For YAlO3 (R-3c), we look for the biaxial strain in the (0001) plane that brings the mean nearest-neighbour distance to 1.9496 Å, within 0.0020 Å. The runs are done with PET-MAD-S 1.6 in UPET 0.3.1. Runs can only be done at -2, -1, 0, +1 and +2 %. Nothing in between is available.

Starting at 0 %, the calculation returns 1.9605 Å. We know that stretching a crystal usually moves its atoms apart. With the value so far too high, the next setting to try is -1 %. It gives 1.9482 Å. The target of 1.9496 Å is met within the tolerance, and the search finishes after two runs.